**Protocol: the biaxial strain in the (001) plane needed for a target volume per atom of In3SbAsP (Imm2)**

I want to find the biaxial strain in the (001) plane at which In3SbAsP (Imm2) has a volume per atom of 29.262 Å³, within 0.030 Å³. For this, I run AM05 calculations in VASP. My calculations are restricted to the settings -0.75, 0, +0.75 and +1.5 %, so I cannot evaluate any value in between.

I begin with a run at +1.5 % and obtain 29.856 Å³. The last run left the value too high. Given that stretching a crystal usually gives it more volume, the next setting should be 0 %. With it I get 29.476 Å³. From a straight line through the last two results, I expect the target near −0.84 %. At −0.75 %, the nearest setting I can use, the result is 29.268 Å³. The result lies within the tolerance. I end the search after three runs.

The table below lists all runs described above, in the order in which I made them.

| strain (%) | volume per atom (Å³) |
|---|---|
| 1.5 | 29.856 |
| 0 | 29.476 |
| −0.75 | 29.268 |